Goal: find, among 13 hafnium-doped crystals that contain silicon, one with a change in volume per atom of 1.097 % (±0.100 %). Each candidate is calculated in turn with PBEsol in the unnamed code. Previous calculations provide the distance to the site's neighbours for each candidate, listed below.

```
candidate   crystal structure                                                              defect  mean distance to neighbours (Å)
TiCoSi                  P-62m                                          Hf-doped, cell of 27 atoms                           2.8344
ZrTiSi4                  Amm2                                          Hf-doped, cell of 30 atoms                           2.7200
W3MoSi8                  P2/m                                          Hf-doped, cell of 24 atoms                           2.6519
TiNiSi2                  Pmmm                                          Hf-doped, cell of 32 atoms                           2.6890
ZrReSi                  P-62m                                          Hf-doped, cell of 27 atoms                           2.8473
TiSiC2                    R3m  Hf-doped, −1% biaxial strain in the (0001) plane, cell of 64 atoms                           2.1065
ZrNi2Si2               I4/mmm                                          Hf-doped, cell of 25 atoms                           2.9577
In2Si2O7                 C2/m                                          Hf-doped, cell of 33 atoms                           2.0869
YSi2                 I4_1/amd                                          Hf-doped, cell of 30 atoms                           2.9837
ZrTiCoSi2               I-4m2                                          Hf-doped, cell of 25 atoms                           3.0653
NiSi2                fluorite                                          Hf-doped, cell of 24 atoms                           2.6034
Si3GeSn2N8                 Pm                                          Hf-doped, cell of 28 atoms                           1.9957
ThCr2Si2               I4/mmm                                          Hf-doped, cell of 25 atoms                           3.1345
```

Going by past results for hafnium-doped crystals that contain silicon, those with a larger distance to the site's neighbours mostly show a smaller change in volume per atom, and the candidate is chosen accordingly.

I started with Hf-doped ZrReSi. Its change in volume per atom comes out as −0.205 %. As the value fell short of the target, Hf-doped NiSi2, whose distance to the site's neighbours is smaller at 2.6034 Å, was calculated next and gave 5.293 %. A straight line through the last two results puts the target at a distance to the site's neighbours of about 2.7895 Å. Closest among those left is Hf-doped TiCoSi (2.8344 Å), which gives 1.329 %. The search stops here with no candidate found. Both the data so far and the guiding rule point to a distance to the site's neighbours between 2.8344 Å and 2.8473 Å. No untried crystal has one in that range. The closest after three runs was the value for Hf-doped TiCoSi, 1.329 %.